### Locating the biaxial strain in the (001) plane at which GaSb (zinc blende) attains a target minimum direct gap

For GaSb (zinc blende), the biaxial strain in the (001) plane required for a minimum direct gap of 0.534 eV within 0.007 eV is located by successive r2SCAN runs in VASP 6.6.1. Calculations are available only at the following settings: -3.6, -2.4, -1.2 and 0 %.

Starting at 0 %, the calculation returns 0.383 eV. With the first result, obtained at the end of the range, lying below the target, the remaining candidates all lie on one side. −2.4 % follows and yields 0.488 eV. The linear estimate is −3.5 %. The nearest setting, −3.6 %, is calculated next and gives 0.530 eV. This meets the target of 0.534 eV within tolerance, and the search stops.